Task: find the biaxial strain in the (001) plane at which the strain normal to the plane of NiSi (Pnma) reaches 1.66 %, within 0.20 %. Each trial is a PET-OMat-S calculation in UPET. You may choose from -1.6, -0.8, +0.8 and +1.6 %, and no other settings are possible.

Starting at +1.6 %, the result is -1.79 %. So far the result is too low, and it is known that a crystal that is stretched in a plane usually gets thinner across it. The search therefore continues with -0.8 % and obtains 0.86 %. From a linear estimate based on the last two runs, the target lies near -1.52 %. The closest setting we can use is -1.6 %, giving 1.75 %. Since this is within the tolerance, no further runs are needed. In total the search took three runs.